### Adjusting the pressure to obtain a target density for IrRu6 (P-3m1)

The question addressed here was at which pressure the density of IrRu6 (P-3m1) would equal 13.580 g/cm³ to within 0.010 g/cm³. It was answered with SevenNet-l3i5 calculations in SevenNet. The grid of settings comprised 0, 1.5, 3 and 6 GPa only.

At 6 GPa, the initial calculation yielded 13.762 g/cm³. The value obtained so far was too high. Since pressure raises the density, the next run used 1.5 GPa, which gave 13.581 g/cm³. This was within the tolerance, and the search ended.